For SiGe3 (R3m), we seek the share of Si replaced by Sn that yields a volume per atom of 21.31 Å³ to within 0.20 Å³, by means of LDA calculations in CP2K. No settings other than 0, 33.3, 66.7 and 100 % were included in the calculations.

The search begins at 33.3 %, where the value is 22.21 Å³. This exceeds the target, and a single run does not indicate the direction of change, so a second run is performed at 66.7 %, giving 23.35 Å³.

The last two runs, joined by a straight line, indicate a setting of about 7 %. The nearest available choice is 0 %, returning 21.19 Å³. The result agrees with 21.31 Å³ to within the tolerance, so the search ends here, after three runs in total.